Locating a target mean nearest-neighbour distance for BN (zinc blende) by scanning the strain along [001] under uniaxial stress

At which strain along [001] under uniaxial stress does BN (zinc blende) attain a mean nearest-neighbour distance of 1.565 Å, within 0.001 Å? AM05 calculations in VASP 6.6.1 address this. Runs are available at 0, +1.2, +2.4 and +3.6 % and at no intermediate values.

At 0 %, the initial calculation yields 1.561 Å. The value so far is too low. Since stretching a crystal usually moves its atoms apart, the next run uses +2.4 % and gives 1.570 Å. Next comes +1.2 %, the setting closest to the linear estimate of about +1.1 %. It gives 1.565 Å. This lies within the tolerance of the target, so the search ends after three runs.